The question here is at which biaxial strain in the (110) plane the density of SiC (zinc blende) reaches 3.281 g/cm³, within 0.008 g/cm³. I answered it with PBEsol calculations in Quantum ESPRESSO 7.5. Keep in mind that we can run it at -2.25, -1.5, -0.75 and 0 %, and at no other setting.

The first setting tried was 0 %, and it gave 3.221 g/cm³. The value so far is too low. Since stretching a crystal usually lowers its density, the next setting belongs on the side that corrects this, so I tried -1.5 %, which gives 3.303 g/cm³. A straight line through the last two runs reaches the target at about -1.10 %. The nearest setting available is -0.75 %, which gave 3.262 g/cm³. The search ends without a setting that meets the tolerance. The target of 3.281 g/cm³ falls between the results for -1.5 % and -0.75 %, which are neighbours among the available settings, yet neither is close enough. The nearer one is -0.75 %, with 3.262 g/cm³, and a straight line between the two results reaches the target at about -1.10 %.